The aim is to find the biaxial strain in the (001) plane at which Li2Se (antifluorite) has a minimum direct gap of 5.721 eV, to within 0.007 eV. Calculations use GLLB-SC in GPAW. Before these calculations, all structures were relaxed with a different method, PBEsol. The setting can take the values 0, +0.5, +1 and +1.5 %, and runs at intermediate settings are not possible.

We start at 0 % and obtain 5.867 eV. Run one was made at the edge of the available settings. Its value was too high, which leaves settings on one side only. Setting +0.5 % comes next and gives 5.816 eV. From the last two runs, a linear estimate gives +1.43 %. At +1.5 %, the closest available setting, the result is 5.718 eV. This is within the tolerance, so the search stops here.